# Finding the biaxial strain in the (100) plane that gives AuPdSn6Bi2 (P2) a target density

The density of AuPdSn6Bi2 (P2) depends on the biaxial strain in the (100) plane, and the task is to find the setting at which it equals 9.21 g/cm³ within 0.02 g/cm³. All calculations use PBEsol in VASP 6.6.1. It should be kept in mind that the runs are restricted to the settings -2.4, -1.2, 0, +1.2 and +2.4 %.

Starting at 0 %, the calculation returns 9.44 g/cm³. So far the value is too high. Since stretching a crystal usually lowers its density, the next setting should lie on the side that corrects this, and +1.2 % was chosen. It gave 9.33 g/cm³. By a linear estimate from the two most recent runs, the target lies at about +2.5 %. The calculation at the nearest available setting, +2.4 %, gives 9.22 g/cm³. This is close enough to the target to end the search, which took three runs in total.

The following table gathers the runs described above and gives them in the order in which they were done.

\begin{tabular}{lr}
\hline
strain (\%) & density (g/cm³) \\
\hline
0 & 9.44 \\
1.2 & 9.33 \\
2.4 & 9.22 \\
\hline
\end{tabular}